The aim of this search is to identify, among 13 films that contain aluminium, one whose band gap equals 2.289 eV to within 0.100 eV. Each candidate was calculated individually with Quantum ESPRESSO at the PBEsol level. The following table lists, for each candidate, the mean nearest-neighbour distance established in earlier calculations.

| candidate | crystal structure | film | mean nearest-neighbour distance (Å) |
|---|---|---|---|
| NbAl3(100) | I4/mmm | 5.7 Å | 2.692 |
| GaAl3N4(010) | Cm | 4.7 Å | 1.834 |
| Al2CO(11-20) | P-6m2 | 6.9 Å | 1.925 |
| AlPO4(001) | P2_1 | 4.5 Å | 1.572 |
| AlGa3As2P2(010) | Cm | 7.9 Å | 2.363 |
| AlIn2Sb2N(100) | I-4m2 | 8.2 Å | 2.398 |
| Al7Ni(11-20) | P-6m2 | 7.1 Å | 2.596 |
| La2AlGaO6(100) | I4/m | 8.1 Å | 1.973 |
| AlGaAsN(11-20) | P3m1 | 7.1 Å | 2.003 |
| MnAl2ReSn2(001) | P-4m2 | 18.3 Å | 2.642 |
| AlRu2W(110) | Heusler | 4.3 Å | 2.484 |
| Al3Cu(010) | C2/m | 4.2 Å | 2.635 |
| AlGaIn2N4(11-20) | R3m | 5.0 Å | 1.936 |

Previous results for films that contain aluminium show a general tendency for the band gap to be smaller when the mean nearest-neighbour distance is larger, and candidates were chosen with this in mind.

We began with AlIn2Sb2N(100), obtaining a band gap of 0.000 eV. Being below the target, this result points to a smaller mean nearest-neighbour distance. Al2CO(11-20), with 1.925 Å, was therefore calculated next and gives 2.290 eV. This is the crystal sought, identified after two runs.